Screening crystals of space group R-3 for a target density

Which of these 15 crystals of space group R-3 has a density of 7.289 g/cm³, within 0.200 g/cm³? We calculate the density one candidate at a time, using MACE-MPA-0 in MACE. Candidates and their known mean atomic mass:

```json
[
  {"candidate": "NaBiO3", "mean atomic mass (u)": 56},
  {"candidate": "Sr2Zr7O16", "mean atomic mass (u)": 43},
  {"candidate": "La2AlBiO6", "mean atomic mass (u)": 61},
  {"candidate": "Zr8O13", "mean atomic mass (u)": 45},
  {"candidate": "Li2MgSi2O6", "mean atomic mass (u)": 17},
  {"candidate": "Sr2Hf7O16", "mean atomic mass (u)": 67},
  {"candidate": "La4Hf3O12", "mean atomic mass (u)": 68},
  {"candidate": "AlRuBi2O6", "mean atomic mass (u)": 64},
  {"candidate": "La2GaInO6", "mean atomic mass (u)": 56},
  {"candidate": "La4Si3O12", "mean atomic mass (u)": 44},
  {"candidate": "LaMg2SbO6", "mean atomic mass (u)": 41},
  {"candidate": "Ti8O13", "mean atomic mass (u)": 28},
  {"candidate": "Ni5CuSe6", "mean atomic mass (u)": 69},
  {"candidate": "Hf8O13", "mean atomic mass (u)": 78},
  {"candidate": "PdPt3Sb8", "mean atomic mass (u)": 139}
]
```

For crystals of space group R-3, earlier results show a trend: those with a higher mean atomic mass mostly have a higher density. The search uses this. We start with Zr8O13. Result: 5.093 g/cm³. Too low, so we look for a higher mean atomic mass. Hf8O13 has 78 u. It gives 9.042 g/cm³. The last two results, on a straight line, point to a mean atomic mass of about 63 u. AlRuBi2O6 (64 u) is nearest and gives 8.838 g/cm³. Too high. Next is a crystal with a lower mean atomic mass: NaBiO3, at 56 u. It gives 6.183 g/cm³. By a straight line through the last two results, the target lies near 59 u in mean atomic mass. La2AlBiO6 is closest at 61 u. It gives 7.220 g/cm³. The target was 7.289 g/cm³. This crystal meets it, so the search stops.